Selecting among crystals that contain cadmium a crystal with a chosen minimum direct gap

In this example we ask which of 15 crystals that contain cadmium has a minimum direct gap of 2.60 eV, within 0.09 eV. The minimum direct gap is calculated for one candidate at a time, using PBEsol in FLEUR. The crystal structures used here had previously been relaxed with PBE.

We already know the mean atomic mass of all candidates. It is listed below.

```
candidate      structure  mean atomic mass (u)
Ba3CdF8            Pm-3m                    56
CdHF        half-Heusler                    44
BeCd2HgTe4            Pm                   118
HfCd4SnO8           P2/m                    62
Cd2SeS             P-4m2                    84
Zn2CdSe3            P3m1                    80
Cd2PbSe2S          I-4m2                   104
Mg4CdO5             Immm                    29
CdSiAs2            I-42d                    73
CdAl2O4           spinel                    33
Mg2CdAsP            P3m1                    53
BeCd2HgS4             Pm                    70
ZnCd2SeS2           Imm2                    72
CdS          zinc blende                    72
CdSe         zinc blende                    96
```

Within crystals that contain cadmium, earlier results show that the minimum direct gap is mostly smaller when the mean atomic mass is higher. This observation guides the choice that follows. A first calculation is made for CdSe. The result is 0.37 eV. Because this is too low, the next run is for Mg2CdAsP, a crystal with a lower mean atomic mass (53 u). It yields 0.54 eV. This is too low, so we next choose a crystal with a lower mean atomic mass: Mg4CdO5, whose mean atomic mass is 29 u. It gives 2.60 eV. Its value matches the target of 2.60 eV within the tolerance, so this crystal is the one we sought.